**Control of density in ZnBi2O6 (P4_2/mnm) by biaxial strain in the (001) plane**

For ZnBi2O6 (P4_2/mnm), the biaxial strain in the (001) plane is sought at which the density equals 7.578 g/cm³ to within 0.020 g/cm³. Each run uses PET-OMat-S in UPET. Calculations are available only at 0, +1, +2 and +3 %.

The search begins at 0 %, with a result of 7.878 g/cm³. The value so far is too high. Since stretching a crystal usually lowers its density, the next setting is +2 %, which gives 7.676 g/cm³.

A linear estimate from the last two runs places the target near +3.0 %. The closest setting that can be run is +3 %, and it gives 7.572 g/cm³. With this result inside the tolerance, the search is complete after three runs.